**A screen of crystals of three elements by volume per atom**

Among 12 crystals of three elements, the question is which has a volume per atom of 10.516 Å³, within 0.500 Å³. To answer it, candidates are calculated in turn with HSE06 in the unnamed plane-wave code. The following table gives the known mean atomic mass of every candidate.

```
candidate           mean atomic mass (u)
Ge5SnN8 (Pm)                          42
GaMoO4 (Cmmm)                         38
CoNiPt2 (P4/mmm)                     127
Co4BC (Fdd2)                          43
ZrInNi2 (P6_3/mmc)                    81
ZnCdSe2 (Cm)                          84
AlCuSe2 (I-42d)                       62
Ta2WMo (Heusler)                     160
InCuSn (R-3m)                         99
AgGaS2 (I-42d)                        60
LiCo2Si (Heusler)                     38
Ti2GaMo (P4/mmm)                      65
```

Within crystals of three elements, the volume per atom has mostly been larger where the mean atomic mass is higher, according to earlier results. This rule, limited to crystals of three elements, steers the choice of candidates. The search starts with CoNiPt2, which gives 13.726 Å³. The value is too high. A lower mean atomic mass should help, so InCuSn (99 u) is next. Its result is 21.744 Å³. The rule of thumb fails for InCuSn, whose result lies further from the target. Something besides the mean atomic mass plays a part, and the search continues. Since the result lies above the target, we turn to a crystal with a lower mean atomic mass. This is GaMoO4, at 38 u, and it gives 10.331 Å³. This crystal meets the target of 10.516 Å³, and the search stops after three runs.